## Screening crystals that contain oxygen for a set value of density

This search runs through 12 crystals that contain oxygen to find a density of 7.543 g/cm³, allowing 0.200 g/cm³. Calculations with SevenNet-l3i5+D3(BJ) in SevenNet 0.13.0 are done for one crystal at a time.

The table gives the known mean atomic mass for every candidate.

| candidate | mean atomic mass (u) |
|---|---|
| MgZn4O5 (R3m) | 36.6 |
| MgGeO3 (C2/c) | 29.0 |
| NaCa2Ta3O10 (P4/mmm) | 50.4 |
| Ta2O5 (Cmmm) | 63.1 |
| MgGeO3 (R-3) | 29.0 |
| GaInO3 (P6_3/mmc) | 46.5 |
| BaZrHfPbO6 (Pmmm) | 71.0 |
| BaHfGe2O7 (Imma) | 52.1 |
| KPH2SeO3 (Cm) | 24.9 |
| Rb3Ta3B2O12 (P-62m) | 50.6 |
| Si2SnO6 (C222) | 30.1 |
| SrHfO3 (I4/mcm) | 62.8 |

For crystals that contain oxygen, earlier results indicate that the density is mostly higher where the mean atomic mass is higher. This serves as a guide.

Starting with Rb3Ta3B2O12, the result is 6.191 g/cm³.

The result falls short of the target. The next candidate should have a higher mean atomic mass, and SrHfO3, at 62.8 u, is chosen. It yields 7.628 g/cm³.

The result matches the target of 7.543 g/cm³ within the tolerance. This crystal is the one looked for.